**Matching a prescribed longitudinal speed of sound within crystals of three elements**

Among 8 crystals of three elements, one with a longitudinal speed of sound of 6.34 km/s within 0.09 km/s is sought. Candidates are calculated one after another using MACE-MPA-0 in MACE. The volume per atom of every candidate is known from earlier calculations and is given in the following table.

| candidate | structure | volume per atom (Å³) |
|---|---|---|
| Al2CoRu | I4mm | 12.67 |
| Ni2AgAu | P2/m | 14.60 |
| Ti2AlAs | Imm2 | 16.46 |
| TaNb4N5 | C2/m | 11.14 |
| ThHf3Pd12 | P-3m1 | 16.83 |
| Sc6TiTe2 | P-62m | 23.34 |
| In4Ni3Pt | R3 | 16.73 |
| NiCu2Ru | Pmm2 | 12.30 |

In earlier work on crystals of three elements, crystals with a larger volume per atom were mostly found to have a lower longitudinal speed of sound. The search uses this tendency to select candidates.

The initial calculation, for ThHf3Pd12, yields 4.66 km/s. The value lies below the target. The search therefore moves to TaNb4N5, with a smaller volume per atom of 11.14 Å³, and obtains 6.32 km/s. The result matches the target of 6.34 km/s within the tolerance, so this is the crystal that was looked for.